This section looks for an electronic permittivity of 3.3, within 0.5, among 12 crystals that contain zirconium. We compute the electronic permittivity of each candidate separately, with PBE in VASP. For each candidate, the band gap is known from earlier work. The table collects these results.

| candidate | band gap (eV) |
|---|---|
| K2ZrB2O6 (R-3m) | 3.53 |
| ZrSiO4 (F-43m) | 4.88 |
| Zr3GeO8 (C2/m) | 2.15 |
| ZrSnPb2O6 (Cm) | 2.28 |
| ZrCoSb (half-Heusler) | 1.06 |
| ZrPtSi (half-Heusler) | 1.34 |
| BaCaZr2O6 (Amm2) | 3.35 |
| BaSrZr2O6 (Fm-3m) | 3.23 |
| ZrGeO4 (P4/nbm) | 3.47 |
| ZrTiO4 (Cmmm) | 2.07 |
| ZrHfPb2O6 (Cm) | 3.06 |
| ZrTi2O6 (C222) | 3.63 |

Earlier work on crystals that contain zirconium shows a trend. A larger band gap mostly comes with a lower electronic permittivity. The next candidate is chosen with this in mind. The search begins with ZrGeO4, which gives an electronic permittivity of 5.1. Too high. The next candidate should have a larger band gap. K2ZrB2O6, at 3.53 eV, gives 3.2. This meets the target of 3.3, so the search ends here.